# Screening crystals that contain iodine for a target maximum zone-centre phonon frequency without LO shift

Among 11 crystals that contain iodine, we look for a maximum zone-centre phonon frequency without LO shift of 110 cm⁻¹. Anything within 7 cm⁻¹ will do. The maximum zone-centre phonon frequency without LO shift comes from PET-OMat-S calculations in UPET 0.3.1, done for one candidate after another.

The table below lists the mean atomic mass of each candidate. These values are already known.

```
candidate    structure  mean atomic mass (u)
Cs2Ge2I3Br3       Pmmm                   103
MnHgPI            P3m1                   103
Na4SrSe2I2      P4/mmm                    66
AgAuI2             R3m                   140
CuAuI2             R3m                   129
Cs2Pb2I3Br3       Pmmm                   130
Fe2PI             R-3m                    67
Cs2SnI5Cl         I4mm                   117
Rb2Sr2I3Cl3       Pmmm                    83
K3BaSe2I        P4/mmm                    77
MnNiPI            P3m1                    68
```

Here a rule from crystals that contain iodine helps. As the mean atomic mass goes up, the maximum zone-centre phonon frequency without LO shift mostly goes down in these crystals. We choose accordingly.

First up: Cs2SnI5Cl. We get a maximum zone-centre phonon frequency without LO shift of 246 cm⁻¹. Above the target, so the next candidate should have a higher mean atomic mass. AgAuI2, at 140 u, gives 110 cm⁻¹. So this is the crystal that matches the target of 110 cm⁻¹. The search ends.